We ask which of 9 films with (001) faces that contain molybdenum has a surface energy of 3.393 J/m², within 0.100 J/m². We compute the surface energy for one candidate at a time with r2SCAN in VASP.

The table gives the mean nearest-neighbour distance of the candidates, taken from earlier calculations.

```
candidate	crystal structure	film	mean nearest-neighbour distance (Å)
NiRuMo(001)	C2/m	18.0 Å	2.5344
AlMoB(001)	Cmcm	4.6 Å	2.1358
BaMoS4(001)	I4_1/a	4.1 Å	2.3525
WMo2Si6(001)	C222	13.2 Å	2.5064
MoO2(001)	Fd-3m	4.1 Å	1.9482
HfMoN2O2(001)	C2/m	13.0 Å	1.8788
Mo(001)	bcc	6.3 Å	2.5966
CaMoO4(001)	I4_1/a	11.3 Å	1.8790
IrMo(001)	Pmma	4.8 Å	2.6511
```

Among films with (001) faces that contain molybdenum, those with a larger mean nearest-neighbour distance mostly have a higher surface energy, according to earlier results. The search uses this trend.

Our first candidate, CaMoO4(001), yields 0.558 J/m². This falls short of the target. The next candidate has a larger mean nearest-neighbour distance. We choose NiRuMo(001), with 2.5344 Å, which yields 3.074 J/m². We draw a straight line through the last two results. It places the target near a mean nearest-neighbour distance of 2.6175 Å. The nearest remaining candidate, Mo(001) at 2.5966 Å, gives 3.442 J/m². The target, 3.393 J/m², is thus met by this crystal. In total the search took three runs.